Search over biaxial strain in the (0001) plane for a chosen density of CaZnCdSb2 (P3m1)

We want the biaxial strain in the (0001) plane at which CaZnCdSb2 (P3m1) has a density of 5.35 g/cm³, to within 0.01 g/cm³. To find it we run PBE in VASP at several settings. The setup allows runs at -2, -1, 0, +1 and +2 % and at nothing in between.

We start at 0 % and get 5.47 g/cm³. Our last value was too high, and since stretching a crystal usually lowers its density, we know where to look next. The run at +1 % gives 5.41 g/cm³. Fitting a straight line to the last two runs gives an estimate of about +2.0 %. We take +2 %, as close as we can get, and obtain 5.35 g/cm³. That is close enough to 5.35 g/cm³ to count, so the search ends after three runs.